Which of 13 crystals of three elements has a Fermi velocity of 7.170 ×10⁵ m/s, within 0.300 ×10⁵ m/s? We calculate the Fermi velocity for one candidate at a time, with PBE+SOC in GPAW. Before these calculations, all structures had been relaxed with PBE. The table gives the known mean atomic mass of each candidate.

```
candidate         mean atomic mass (u)
InAgSn (P3m1)                    113.8
VMoC2 (P4/mmm)                    42.7
HfTaC2 (R-3m)                     95.9
LiAlAg2 (P4/mmm)                  62.4
B2SbN (P3m1)                      39.3
TiNbC (P3m1)                      50.9
Nb2GeSe (Imm2)                    84.4
Pd2TeSe (P-6m2)                  104.9
Ta2SiGe (Pmmm)                   115.7
Ga2SbN (R3m)                      68.8
Zn2SeS (R-3m)                     60.4
HfWC2 (R-3m)                      96.6
Ti2SiGe (C2/m)                    49.1
```

Among crystals of three elements, a higher mean atomic mass mostly goes with a higher Fermi velocity. Earlier results show this. It guides our choice. First we calculate Pd2TeSe. Its Fermi velocity is 4.702 ×10⁵ m/s. This is too low. So we pick a crystal with a higher mean atomic mass: Ta2SiGe, with 115.7 u. It gives 7.394 ×10⁵ m/s. That is close enough. Ta2SiGe gives 7.394 ×10⁵ m/s, which matches the target of 7.170 ×10⁵ m/s.